## Finding the biaxial strain in the (001) plane at which CsBr2F (P4/mmm) reaches a chosen band gap

For CsBr2F (P4/mmm), we look for the biaxial strain in the (001) plane that brings the band gap to 3.159 eV, allowing a tolerance of 0.004 eV. Each run is a calculation with HSE06@PBE in GPAW. The geometry of each crystal comes from an earlier relaxation with r2SCAN. We should keep in mind that runs can only be made at the following settings: 0, +1, +2 and +3 %.

At 0 %, the starting point, the result is 3.079 eV. The first run used a setting at one end of the available range, and its value came out too low. Only settings on one side remain, so the next run uses +1 %. It gives 3.108 eV. A linear estimate from the last two runs puts the target at roughly +2.8 %. The nearest setting is +3 %, which gives 3.161 eV. This is within the tolerance, and the search is complete after three runs.